## Finding the biaxial strain in the (100) plane that gives Li2TaNbO6 (C2) a chosen band gap

At which biaxial strain in the (100) plane does the band gap of Li2TaNbO6 (C2) come to 4.173 eV, within 0.003 eV? We determine this with SCAN in VASP. A relaxation with r2SCAN provides the crystal structures used here. Only the settings -1, 0, +1 and +2 % are open to calculation.

At 0 %, the first run yields 4.127 eV.

The result falls short of the target, but one run alone does not indicate the direction. A second run at +2 % gives 4.180 eV.

The target lies between the results at 0 % and +2 %, so we try +1 %, which lies between them, and obtain 4.173 eV.

This is close enough to the target of 4.173 eV, which ends the search after three runs.